We search among 10 films that contain arsenic for one whose ionisation energy equals 5.12 eV to within 0.02 eV. Each candidate is calculated in turn, using r2SCAN+D3(BJ) in the unnamed code.

Before the search begins, it helps to recall the band gap of each candidate, which earlier calculations have already provided. These values are given in the following table.

| candidate | crystal structure | film | band gap (eV) |
|---|---|---|---|
| In5AsP3N(010) | Imm2 | 8.2 Å | 0.59 |
| Al2GaAsP2(010) | Imm2 | 5.9 Å | 0.65 |
| Al2InAsN2(11-20) | P3m1 | 7.0 Å | 0.37 |
| GaIn2AsP2(010) | Cc | 18.5 Å | 1.32 |
| GaInAsP(11-20) | R3m | 12.4 Å | 1.38 |
| AlGaInAs3(010) | Imm2 | 8.3 Å | 1.29 |
| Zn2GeSnAs4(100) | I-4 | 5.7 Å | 0.22 |
| AlInBiAs(11-20) | R3m | 20.1 Å | 0.45 |
| In6SbAs2P3(10-10) | P31m | 6.5 Å | 1.18 |
| Si6As2N4O3(010) | – | 8 Å, As at the surface | 1.31 |

Earlier results for films that contain arsenic show that those with a larger band gap mostly have a higher ionisation energy as well. This trend guides the choice of which candidate to try next.

Taking In6SbAs2P3(10-10) first, we obtain 5.38 eV. That result is too high, so a crystal with a smaller band gap comes next: Al2GaAsP2(010), whose band gap is 0.65 eV. It gives 5.65 eV. Al2GaAsP2(010) brings the value further from the target, contrary to the guide. The band gap is therefore not all that counts, and the search continues. Because the last value is too high, the next candidate should have a smaller band gap. Zn2GeSnAs4(100), at 0.22 eV, is chosen and yields 5.11 eV. After three runs, Zn2GeSnAs4(100) gives 5.11 eV and so satisfies the target of 5.12 eV.